Screening of films that contain antimony by ionisation energy

An ionisation energy of 4.60 eV, within 0.02 eV, was sought among 10 films that contain antimony by calculating one candidate at a time with PBEsol in GPAW. Prior to these calculations, the structures were relaxed with r2SCAN. The band gap of each candidate, as known from earlier calculations, is listed in the following table.

| candidate | crystal structure | film | band gap (eV) |
|---|---|---|---|
| Ga3InSb2As2(11-20) | P3m1 | 4.3 Å | 1.496 |
| AlGa2Sb2As(11-20) | P3m1 | 8.5 Å | 0.824 |
| Ga2In2SbAs3(010) | Cm | 4.2 Å | 1.514 |
| Al2SbP(11-20) | R3m | 8.3 Å | 0.930 |
| AlIn2Sb3(010) | Imm2 | 6.8 Å | 0.281 |
| AlSb(11-20) | wurtzite | 4.4 Å | 1.517 |
| AlIn2Sb2As(010) | Imm2 | 19.8 Å | 0.279 |
| Al2GaSb3(010) | Imm2 | 19.6 Å | 0.661 |
| Na3Sb(0001) | P6_3/mmc | 14.3 Å | 0.549 |
| PtSbAs(001) | P2_13 | 6.2 Å | 0.304 |

The selection was guided by earlier results for films that contain antimony, in which a larger band gap is mostly accompanied by a higher ionisation energy. The first candidate is Ga3InSb2As2(11-20), whose ionisation energy was calculated as 5.15 eV. The target having been exceeded, Al2SbP(11-20) was chosen for its smaller band gap of 0.930 eV. Its calculation gave 5.17 eV. Against the rule of thumb, Al2SbP(11-20) led away from the target. The band gap is thus not the sole factor, and further candidates were considered. A crystal with a smaller band gap was needed after this high value, and Na3Sb(0001), at 0.549 eV, was calculated, giving 2.84 eV. A straight line through the last two results places the target at a band gap of about 0.837 eV. Of the remaining candidates, AlGa2Sb2As(11-20) comes nearest (0.824 eV), and it gave 4.70 eV. A straight line through the last two results indicates a band gap near 0.809 eV. Among those left, Al2GaSb3(010) (0.661 eV) is nearest and gave 4.60 eV. Since the result corresponds to the target of 4.60 eV, this crystal was taken as the one sought.